Which of 8 crystals of space group Cm has a minimum direct gap of 0.7 eV, within 0.1 eV? The minimum direct gap is calculated for one candidate at a time. The calculations use vdW-DF-cx in SIESTA. Before these calculations, the structures were relaxed. The method for that step was PBE.

The table below shows the known mean atomic mass of each candidate.

```
candidate  mean atomic mass (u)
GaIn3P4                   67.26
Mg2TiSiO6                 22.06
GaAlSb2                   85.06
Si6GeSn                   44.98
Y2SiGeO7                  35.50
MgZn4CdO6                 41.19
Mg2SiGeO6                 24.53
Mg2SiSnO6                 29.14
```

Earlier results cover crystals of space group Cm. In them, the minimum direct gap is mostly smaller where the mean atomic mass is higher. This helps decide which candidate to try. First comes Mg2TiSiO6. Its result is 2.1 eV. That is too high. So the next crystal should have a higher mean atomic mass. The choice is Si6GeSn, with a mean atomic mass of 44.98 u. It gives 0.6 eV. This is the crystal we were looking for.